We want to find, among 12 single layers, a crystal whose ionisation energy is 6.554 eV, allowing 0.100 eV. The ionisation energy is calculated for one candidate after another with HSE06@PBE in GPAW. The crystal structures were relaxed beforehand with r2SCAN.

The table below gives the band gap of the candidates, as found in earlier calculations.

| candidate | band gap (eV) |
|---|---|
| GeS | 2.46 |
| In2Sb4Te3Se6 | 0.61 |
| PbBr2 | 3.54 |
| Mo2TeSe2S | 1.83 |
| SbI3 | 2.83 |
| SnS | 2.24 |
| GeAsSe | 2.69 |
| PbS | 2.32 |
| BiBr3 | 3.78 |
| GaIn5Te6 | 1.98 |
| W2MoTe2Se2S2 | 1.84 |
| SnO2 | 4.39 |

We are guided by earlier results for single layers, in which those with a larger band gap mostly show a higher ionisation energy. The search begins with GaIn5Te6, whose ionisation energy turns out to be 5.716 eV. The result falls short of the target. Next comes GeAsSe, with a larger band gap of 2.69 eV, and it gives 6.178 eV. If we draw a straight line through the last two results, the target falls at a band gap of roughly 3.27 eV. The closest candidate left is PbBr2, at 3.54 eV, which yields 7.564 eV. A straight line through the last two results puts the target at a band gap of about 2.92 eV. Of the remaining candidates, SbI3 comes nearest (2.83 eV), and it gives 6.565 eV. This crystal satisfies the requirement, and we can stop after four runs.